This search covers 12 crystals of space group P3m1. It seeks a maximum zone-centre phonon frequency without LO shift of 384.67 cm⁻¹ (tolerance 20.00 cm⁻¹) and calculates it with PBEsol in GPAW for one candidate at a time.

Known bulk modulus of the candidates, from earlier calculations, is listed below.

| candidate | bulk modulus (GPa) |
|---|---|
| Zn4TeS3 | 68.9 |
| Mg2HgTe2S | 41.7 |
| Ga2InSbAs2 | 58.7 |
| InAuTe2 | 48.6 |
| SiGe3Sn2 | 59.9 |
| Si3SnC4 | 193.3 |
| In2CS | 75.1 |
| AlGa2Sb2As | 57.2 |
| In4Sb2AsP | 50.8 |
| Al2CS | 96.6 |
| Ga2CS | 96.5 |
| CdHg2Te2Se | 44.4 |

Among crystals of space group P3m1, a higher bulk modulus has mostly gone with a higher maximum zone-centre phonon frequency without LO shift in earlier results, and the choice follows this. The first candidate is Mg2HgTe2S. Its maximum zone-centre phonon frequency without LO shift comes out at 285.87 cm⁻¹. Below the target. A higher bulk modulus is tried with SiGe3Sn2 (59.9 GPa), which gives 371.54 cm⁻¹. This is the crystal that was sought, and the search ends.